The task is to find, among 12 crystals that contain tin, one with a band gap of 4.79 eV, to within 0.10 eV. Each candidate needs its own PBE0@PBE calculation in GPAW 26.7.0. The structures come from an earlier relaxation with PBEsol, not with the method used here.

For each candidate you already know the mean atomic mass, as listed here.

```json
[
  {"candidate": "Cs2GeSnI6", "structure": "P4/m", "mean atomic mass (u)": 121.9},
  {"candidate": "Si3SnO8", "structure": "P3", "mean atomic mass (u)": 27.6},
  {"candidate": "HfSnO4", "structure": "P-4m2", "mean atomic mass (u)": 60.2},
  {"candidate": "Cs6ZnSnS6", "structure": "Cm", "mean atomic mass (u)": 83.9},
  {"candidate": "SnF2", "structure": "P2_12_12_1", "mean atomic mass (u)": 52.2},
  {"candidate": "SnC3O8", "structure": "C2", "mean atomic mass (u)": 23.6},
  {"candidate": "SiSnPb2O8", "structure": "P2", "mean atomic mass (u)": 57.4},
  {"candidate": "K2SnBr6", "structure": "Fm-3m", "mean atomic mass (u)": 75.1},
  {"candidate": "SiSnS4", "structure": "I-4", "mean atomic mass (u)": 45.8},
  {"candidate": "SnSiO4", "structure": "I4_1/amd", "mean atomic mass (u)": 35.1},
  {"candidate": "HfSiSn2O8", "structure": "Pm", "mean atomic mass (u)": 47.7},
  {"candidate": "BaSnO3", "structure": "R-3c", "mean atomic mass (u)": 60.8}
]
```

We pick candidates with a simple rule that holds for crystals that contain tin: a higher mean atomic mass usually comes with a smaller band gap. HfSiSn2O8 comes first, with a band gap of 4.50 eV. Since the value falls short of the target, SiSnS4 comes next, with a lower mean atomic mass of 45.8 u. It gives 3.91 eV. SiSnS4 goes against the rule of thumb and takes the value further from the target. Clearly the mean atomic mass alone does not decide, and you carry on. Since the value falls short of the target, Si3SnO8 comes next, with a lower mean atomic mass of 27.6 u. It gives 6.10 eV. Joining the last two results by a straight line, you expect the target at a mean atomic mass of about 38.5 u. You pick SnSiO4, at 35.1 u, and get 4.88 eV. The value is close enough to 4.79 eV, so this crystal is the answer.